# Hunting for a particular maximum zone-centre phonon frequency without LO shift among crystals that contain gallium

We look for a crystal with a maximum zone-centre phonon frequency without LO shift of 422.5 cm⁻¹, within 9.0 cm⁻¹, among 11 crystals that contain gallium, calculating one candidate after another with PET-OMAD-S in UPET 0.3.1.

For each candidate, the mean nearest-neighbour distance has already been calculated. Those values are as follows.

```
candidate     structure  mean nearest-neighbour distance (Å)
Y2GaP3            P-6m2                               2.7103
NaGaSe2            R-3m                               2.7021
GaIn5Bi6          P-4m2                               3.1200
AlGa2In2As5        Imm2                               2.5007
ScGaCu2         Heusler                               2.6411
Ga3Pt2            P-3m1                               2.5254
Ga3Rh        Cu3Au type                               2.7427
AlGa4P5             I-4                               2.3565
YGaBN3             P3m1                               1.8070
Ga3InP4           I-42m                               2.3783
SrGa2P2        P6_3/mmc                               2.5508
```

The choice is guided by what earlier results show for crystals that contain gallium: those with a larger mean nearest-neighbour distance mostly have a lower maximum zone-centre phonon frequency without LO shift.

For YGaBN3, the first crystal calculated, the maximum zone-centre phonon frequency without LO shift is 1173.7 cm⁻¹. That is too high, so the next candidate should have a larger mean nearest-neighbour distance: NaGaSe2, with 2.7021 Å. It gives 235.8 cm⁻¹. Joining the last two results with a straight line gives a mean nearest-neighbour distance of about 2.5239 Å for the target, and among the remaining crystals Ga3Pt2 (2.5254 Å) lies nearest. Its result is 215.4 cm⁻¹. Contrary to the rule of thumb, Ga3Pt2 takes us further from the target, a reminder that the mean nearest-neighbour distance is not the whole story. We carry on. To bring the value up, the next choice has a smaller mean nearest-neighbour distance: AlGa4P5, at 2.3565 Å, giving 419.9 cm⁻¹. This is the crystal being sought, so the search ends here.